Which shear strain between [0001] and [1-100] gives ZrMoN2 (P3m1) the wanted mean nearest-neighbour distance

Calculations with PBEsol in Quantum ESPRESSO determine at which shear strain between [0001] and [1-100] the mean nearest-neighbour distance of ZrMoN2 (P3m1) reaches 2.1813 Å, to within 0.0010 Å. No setting other than 0, +1.12, +2.25 and +3.38 % can be run.

The first run, at 0 %, gives 2.2090 Å. The opening run, at an extreme setting, gave too high a value. That leaves settings on a single side. Next is +2.25 %, with a result of 2.1900 Å. Drawing a straight line through the last two points puts the target near +3.3 %. At +3.38 %, the nearest available setting, the value is 2.1809 Å. The result lies close enough to 2.1813 Å, within the tolerance, and the search is complete.